To find the pressure that brings the change in volume per atom of HfSnSe2S2 (Pm) to −3.0 % (within 0.3 %), I ran a series of PBE+D3(BJ) calculations in VASP. My runs are limited to 1, 2, 3 and 4 GPa, with nothing in between.

At 2 GPa the first calculation gives −5.3 %. That is too low, and one run doesn't tell me which way to go, so I made a second run at 3 GPa. It gives −7.2 %. A straight line through the last two runs reaches the target at about 0.8 GPa. The nearest setting I can use is 1 GPa, which gives −3.0 %. That falls inside the tolerance, and the search took three runs in total.